This section determines, by PBEsol calculations in VASP 6.6.1, the strain along [1-100] under uniaxial stress that brings the transverse strain of AlNi (R-3m) to −0.24 % with a tolerance of 0.05 %. The set of permitted settings is limited to -1.6, -0.8, +0.8 and +1.6 %, and any run must use one of these.

Run one is made at −0.8 % and gives 0.27 %. The value so far is too high. Since a crystal that is stretched in one direction usually shrinks across it, the next setting lies on the side this indicates, and +1.6 % gives −0.47 %. The last two points, joined by a straight line, meet the target at around +0.85 %. Taking the nearest available setting, +0.8 %, the result is −0.24 %. This is within tolerance of the target, so the search ends here.